We want to find the biaxial strain in its plane at which Bi2BrClO2 (single layer) attains a band gap of 2.86 eV, to within 0.02 eV. This is done with a series of calculations using r2SCAN in VASP 6.6.1. The calculations, however, can only be carried out at -2, -1, 0, +1 and +2 %, and at no other settings.

Starting at 0 %, we obtain 2.95 eV.

This is too high, and a single run does not tell us which way to move, so a second run is made at +1 %. It gives 2.87 eV. That is within the tolerance around the target of 2.86 eV, which brings the search to an end.